Target: a mean nearest-neighbour distance of 2.53 Å ± 0.01 Å for LiCl (rock salt). The setting varied is share of Cl replaced by Br, and each run is a PBEsol calculation in Quantum ESPRESSO. The available settings are limited to 0, 25, 50, 75 and 100 %.

Starting at 100 %, the value obtained is 2.71 Å. The first run used a setting at one end of the available range, and its value was too high. Only settings on one side therefore remain, and the next is 75 %, which gives 2.67 Å. Moving further in the same direction, to 50 %, gives 2.62 Å. From a linear estimate the target should lie at roughly 5 %. The run is made at 0 %, the closest available setting, and returns 2.53 Å. The value is accepted, being within the tolerance, and the search ends.